**Choosing the pressure that gives RuC3Br2O3 (C2/m) a target mean nearest-neighbour distance**

In this exercise we ask at which pressure the mean nearest-neighbour distance of RuC3Br2O3 (C2/m) reaches 1.5305 Å, within 0.0008 Å. We answer it with r2SCAN+D3(BJ) calculations in the unnamed plane-wave code. Keep in mind that results can be obtained for 0, 2, 4 and 8 GPa only, so those are the settings we can check.

We start at 8 GPa. The result is 1.5229 Å. So far the result is too low. Here it helps that pressure usually brings the atoms closer together. Following that, we move to 2 GPa, which gives 1.5345 Å.

A straight line through the last two runs reaches the target at about 4.1 GPa. The nearest available setting is 4 GPa, and it gives 1.5303 Å. This is within the tolerance, so the search ends here.